## A screen of sheets that contain hafnium for a target work function

We searched 8 sheets that contain hafnium for a work function of 5.13 eV (within 0.04 eV). The work function of each candidate was computed in turn with PBEsol in VASP. We start from the mean nearest-neighbour distance values of the candidates, which earlier calculations have already provided.

\begin{tabular}{lr}
\hline
candidate & mean nearest-neighbour distance (Å) \\
\hline
HfSiTe & 2.7417 \\
HfMoTe4 & 2.7605 \\
HfMoSe4 & 2.5659 \\
HfMoS4 & 2.4342 \\
Hf2Sn2Se7S & 2.6244 \\
HfTeSe & 2.7193 \\
Hf2MoS6 & 2.4635 \\
Hf2TaSe4S2 & 2.5571 \\
\hline
\end{tabular}

Earlier results for sheets that contain hafnium show that those with a larger mean nearest-neighbour distance mostly have a smaller work function, and we use this to guide the choice among them. Calculating HfSiTe first, we find a work function of 4.66 eV. This is too low, so we turn to a crystal with a smaller mean nearest-neighbour distance: Hf2Sn2Se7S, whose mean nearest-neighbour distance is 2.6244 Å. It gives 5.86 eV. A linear estimate from the two latest results points to a mean nearest-neighbour distance around 2.6958 Å, and HfTeSe (2.7193 Å) is the nearest candidate still left. It gives 4.83 eV. None of the candidates left untried has a mean nearest-neighbour distance between 2.6244 Å and 2.7193 Å, which is where the results and the search rule place the crystal we want. We therefore close the search without a match. Of all the crystals computed, HfTeSe came nearest, at 4.83 eV.